Here, PBEsol calculations in the unnamed plane-wave code locate the pressure that gives Si6SnC3 (Cm) a lattice parameter c of 8.89 Å to within 0.01 Å. Only the settings 0, 3, 6 and 9 GPa are available for this search.

Starting at 0 GPa, the calculation gives 9.06 Å. The value so far is too high. Since pressure usually shortens the lattice parameters, the search moves to 6 GPa, which gives 8.94 Å. A linear estimate from the last two runs puts the target near 8.5 GPa. The run at 9 GPa, the closest setting available, gives 8.89 Å. With this result inside the tolerance, the search concludes after three runs.

The following table gives all runs in the order in which they were made.

```json
[
  {"pressure (GPa)": 0, "c (Å)": 9.06},
  {"pressure (GPa)": 6, "c (Å)": 8.94},
  {"pressure (GPa)": 9, "c (Å)": 8.89}
]
```